## CrW2MoN4 (Cm): setting the in-plane stress by biaxial strain in the (100) plane

We want to know at what biaxial strain in the (100) plane the in-plane stress of CrW2MoN4 (Cm) comes to 8.7 GPa, give or take 0.9 GPa. To find out, we run PET-OMat-S in UPET. The available settings are -1.5, -0.75, +0.75 and +1.5 %. Nothing in between can be computed.

We start at -0.75 % and get -4.2 GPa. It helps to remember that more stretching needs more tensile stress. Our value is too low, so +0.75 % is the next setting on the right side, and it gives 4.6 GPa.

From the last two runs, a linear estimate puts the target at roughly +1.45 %. We run at +1.5 %, as close as we can get, and obtain 8.5 GPa. The result lies within the tolerance, which completes the search.